**Finding the biaxial strain in its plane at which ZnCdCl4 (single layer) reaches a target electron affinity**

At which biaxial strain in its plane does the electron affinity of ZnCdCl4 (single layer) reach 3.650 eV, within 0.010 eV? I answer this with HSE06@PBE calculations in GPAW 26.7.0. I used structures that had already been relaxed with PBE. Runs are available at 0, +1, +2 and +3 % and at no other settings.

Run one, at 0 %: 3.558 eV.

My first run used the setting at one end of the range, and its result came out too low. That leaves only settings on one side, so I ran +2 % next, which gives 3.733 eV.

Drawing a straight line through the last two results puts the target near +1.1 %. At +1 %, the nearest setting, I obtain 3.644 eV.

This meets the target within the tolerance, which ends the search after three runs.

Below are the runs described above, listed from first to last.

| strain (%) | electron affinity (eV) |
|---|---|
| 0 | 3.558 |
| 2 | 3.733 |
| 1 | 3.644 |